## Finding the biaxial strain in the (10-10) plane at which CaSnB2O6 (R-3) reaches the wanted minimum direct gap

At what biaxial strain in the (10-10) plane does CaSnB2O6 (R-3) reach a minimum direct gap of 4.054 eV, to within 0.005 eV? I run PBE calculations in VASP to answer that. Keep in mind that the setup allows -1.5, -1, -0.5 and 0 % and nothing else.

The first result, at -1 %, is 4.085 eV. Too high so far, and one point does not show which way to move. A second run at -0.5 % gives 4.053 eV. This meets the target 4.054 eV within the tolerance, so no further runs are needed.